Among 13 crystals of space group C2/m, we look for one with a minimum direct gap of 3.23 eV ± 0.20 eV. Candidates are calculated one by one with HSE06 in the unnamed plane-wave code.

Known volumes per atom from earlier calculations, one per candidate:

<table>
<tr><th>candidate</th><th>volume per atom (Å³)</th></tr>
<tr><td>MgAs2O6</td><td>12.6</td></tr>
<tr><td>AlGa2Ag3O6</td><td>11.7</td></tr>
<tr><td>Sn5PbTe6</td><td>32.5</td></tr>
<tr><td>In2O3</td><td>13.2</td></tr>
<tr><td>Y3Sc2GaN6</td><td>12.7</td></tr>
<tr><td>Ba2SrCaLi4Bi4</td><td>30.2</td></tr>
<tr><td>Pb5SeS4</td><td>27.1</td></tr>
<tr><td>Ca5SeS4</td><td>23.7</td></tr>
<tr><td>In2S3</td><td>23.9</td></tr>
<tr><td>La2SeNF</td><td>22.1</td></tr>
<tr><td>Ba2YTaO6</td><td>15.0</td></tr>
<tr><td>BaW2Se6</td><td>28.6</td></tr>
<tr><td>Ti3Pb2O8</td><td>14.2</td></tr>
</table>

In earlier results on crystals of space group C2/m, the minimum direct gap was mostly smaller for those with a larger volume per atom. This trend guides the choice.

For MgAs2O6, the first candidate, the calculated minimum direct gap is 4.85 eV. The value is too high. Moving to a larger volume per atom, we take La2SeNF, whose volume per atom is 22.1 Å³, and obtain 3.27 eV. The result meets the target, so this crystal ends the search.